For LaScSi2O7 (C2), the question is which biaxial strain in the (010) plane gives a volume per atom of 12.699 Å³, with a tolerance of 0.010 Å³. The runs use PET-MAD-S 1.6+D3(BJ) in UPET 0.3.1. Calculations are available only at 0, +0.8, +1.6 and +2.4 %.

At 0 %, the first calculation gives 12.610 Å³. The value found up to this point is too low. Stretching a crystal usually gives it more volume, so the search moves to +1.6 %, where the result is 12.784 Å³.

On a straight line through the last two runs, the target falls at roughly +0.82 %. The next run is therefore at +0.8 %, which gives 12.696 Å³. The target is reached within the tolerance, and the search finishes here.